At which biaxial strain in the (001) plane does the band gap of SnO2 (rutile) reach 2.78 eV, within 0.01 eV? I answer this question with HSE06@PBE calculations in GPAW 26.7.0. All structures come from an earlier relaxation with PBEsol. I can only run the calculation at the following settings: -2.4, -1.6, -0.8 and 0 %.

The first run, at 0 %, gives 2.70 eV. The first run sat at one end of the available settings and fell short. That leaves me settings on one side only. The next is -1.6 %, and it gives 2.87 eV. A straight line through the last two runs reaches the target at about -0.75 %. The nearest setting available is -0.8 %, which gives 2.78 eV. This is within the tolerance, so the search ends here.